Calculations with revPBE in GPAW 26.7.0 tell us at which thickness of a film with (001) faces the minimum direct gap of TiO2 (I4_1/amd) equals 1.89 eV within 0.01 eV. A relaxation with LDA precedes these calculations and supplies the structures. Only the settings 7.1, 9.5, 11.8 and 14.2 Å are available for a run, and the search stays within them.

At 7.1 Å, the first calculation yields 2.02 eV.

The search starts at the end of the available range, but the value there is too high. As a result, every remaining candidate lies on one side, and 11.8 Å comes next. It yields 1.91 eV.

The value moves toward the target without reaching it. A run further on, at 14.2 Å, returns 1.89 eV.

This meets the target of 1.89 eV within the tolerance, after three runs in total.